### Screening crystals of space group I-4m2 that contain phosphorus by band gap

From 8 crystals of space group I-4m2 that contain phosphorus, find one with a band gap of 0.280 eV, to within 0.030 eV. Candidates are calculated singly with r2SCAN+D4 in VASP. The crystal structures were relaxed beforehand with another method, r2SCAN.

Already available for every candidate is its mean atomic mass:

| candidate | mean atomic mass (u) |
|---|---|
| Ga2InSb2P | 88 |
| In3AsP2 | 80 |
| In3SbP2 | 88 |
| Ga2InBi2P | 117 |
| Al5As3P2 | 42 |
| In2BBi2P | 115 |
| Ga2InAs2P | 73 |
| AlIn2Bi2P | 118 |

For crystals of space group I-4m2 that contain phosphorus, earlier results suggest that a higher mean atomic mass mostly comes with a smaller band gap. The candidates are picked with this in mind.

1. The first candidate is Ga2InBi2P, with a band gap of 0.000 eV.
2. Since the value is too low, the search moves to a lower mean atomic mass. The choice is In2BBi2P (115 u), which gives 0.000 eV.
3. Below the target: a lower mean atomic mass is needed, and In3SbP2, at 88 u, gives 0.291 eV.

The search therefore ends here, after three runs, with the crystal that reaches 0.280 eV.